Using PBE in VASP 6.6.1, we search for the biaxial strain in the (001) plane at which the volume per atom of Zr3Hf2O10 (I4/mmm) equals 10.87 Å³ within 0.01 Å³. The available runs cover -1.5, -1, -0.5 and 0 %, and no other settings.

At 0 %, the first calculation gives 11.05 Å³. So far the value is too high. Since stretching a crystal usually gives it more volume, the next run uses −1 %, which gives 10.87 Å³. This lies within the tolerance of the target, so no further runs are needed.